### Finding the number of layers that gives Cu2WP2Cl2 (Fmm2) the wanted energy above the bulk

We want to find the number of layers at which Cu2WP2Cl2 (Fmm2) has an energy above the bulk of 0.421 J/m², within 0.004 J/m². The runs are done with r2SCAN+D3(BJ) in VASP 6.6.1. Keep in mind that calculations are available only at 1, 2, 3 and 4 layers, so the answer has to be one of these settings.

A first run at 1 layer gives 0.361 J/m². A value that is too low at an extreme setting leaves only one direction open. Accordingly, 3 layers was examined next, and it gave 0.439 J/m². We now know the target lies between 1 layer and 3 layers. Trying 2 layers in that interval, we find 0.422 J/m². The result lies within the tolerance, and we are done.